This section records a search for the biaxial strain in the (001) plane at which the minimum direct gap of HfMoO5 (Pm) equals 1.026 eV to within 0.020 eV. All runs used PW91 in SIESTA 5.4.2. The crystal structures come from an earlier relaxation with PBEsol. Calculations are possible at -1.5, -0.75, 0, +0.75 and +1.5 % only, and at no other setting.

My first run was at 0 %, and the result is 0.772 eV.
Since the result is too low and one run cannot show the direction, I ran a second calculation at -1.5 %. The result is 1.026 eV.
With 1.026 eV at -1.5 %, the target is met after two runs.